The question is which pressure brings the mean nearest-neighbour distance of ZrO2 (fluorite) to 2.177 Å within 0.002 Å. It is answered by runs with PBEsol in VASP. Runs are possible only at 0, 3, 6, 9 and 12 GPa.

A first calculation at 0 GPa yields 2.194 Å.

So far the value is too high. It is known that pressure usually brings the atoms closer together. This points to 6 GPa as the next setting. The result is 2.178 Å.

This lies within the tolerance. The search ends after two runs.